Using CP2K 2026.2 with PBE, we change the biaxial strain in its plane for TaSnS4 (single layer) until its work function lies within 0.020 eV of 5.790 eV. Only -1.2, 0, +1.2 and +2.4 % are available as settings for the runs.

The run at +2.4 % comes first and returns 6.015 eV. Since the first run, at an extreme setting, came out too high, the search can only move in one direction. 0 % is next and yields 5.841 eV.

A straight line through the last two runs reaches the target near −0.7 %. The nearest available setting is −1.2 %, which gives 5.756 eV. Neither −1.2 % nor 0 %, two neighbouring settings, gives a result within the tolerance, although 5.790 eV lies between their results. −1.2 % comes closest with 5.756 eV. The interpolated setting is about −0.7 %.